Question: at which biaxial strain in the (0001) plane does the volume per atom of MgZnCd2S4 (P3m1) reach 22.921 Å³, within 0.020 Å³? Calculations with PBEsol in VASP 6.6.1 answer it. Runs are available only at 0, +0.5, +1 and +1.5 %.

First run: 0 %, giving 22.790 Å³.
The value so far is too low. Since stretching a crystal usually gives it more volume, the next setting is +1 %. It gives 23.061 Å³.
A straight line through the last two runs reaches the target at about +0.48 %. The nearest setting available is +0.5 %. It gives 22.926 Å³.
That is close enough to 22.921 Å³. Search done after three runs.